The aim is to find, among 12 crystals of space group R-3m that contain oxygen, one with a Debye temperature of 216.14 K, to within 10.00 K. Candidates are calculated one after another with SevenNet-0, using SevenNet 0.13.0. For each candidate, the volume per atom is already available from earlier work. The table lists them.

| candidate | volume per atom (Å³) |
|---|---|
| Zr4C3O | 12.930 |
| Sc3Zn2AlO8 | 11.618 |
| RbKSn2O3 | 23.386 |
| NaBiO2 | 15.575 |
| CuScO2 | 13.046 |
| CuPtO2 | 11.028 |
| Ba2Pt3O8 | 16.035 |
| K2ZnS2O6 | 14.227 |
| Mg2Ti3GaO8 | 11.117 |
| KAsO2 | 14.425 |
| HfVO4 | 10.026 |
| Cs2Sc2SO3 | 27.615 |

In previous results for crystals of space group R-3m that contain oxygen, the Debye temperature is mostly lower when the volume per atom is larger. That trend guides which candidate to try.

We start with NaBiO2. Its Debye temperature comes out as 275.05 K. That is above the target, so the next candidate has a larger volume per atom: Ba2Pt3O8, at 16.035 Å³. It gives 212.22 K. That matches the target 216.14 K within the tolerance, and the search ends after two runs.